Determination of the strain along [010] under uniaxial stress at which Fe4Co (Fmmm) attains a target volume per atom

For Fe4Co (Fmmm), the strain along [010] under uniaxial stress giving a volume per atom of 11.507 Å³, with a tolerance of 0.009 Å³, was searched for. The calculations were carried out at the MEAM level using LAMMPS 22 Jul 2025. Runs are available at -2, -1, 0, +1 and +2 % only.

Initially, +1 % was used, and 11.648 Å³ was obtained.

So far the result is too high. It is known that stretching a crystal usually gives it more volume. Accordingly, -1 % is chosen as the next setting, and 11.554 Å³ is obtained.

According to a straight line through the last two runs, the target lies at about -2.0 %. The closest setting available, -2 %, gave 11.513 Å³.

The target of 11.507 Å³ is thus met within the tolerance, and the search is ended after three runs.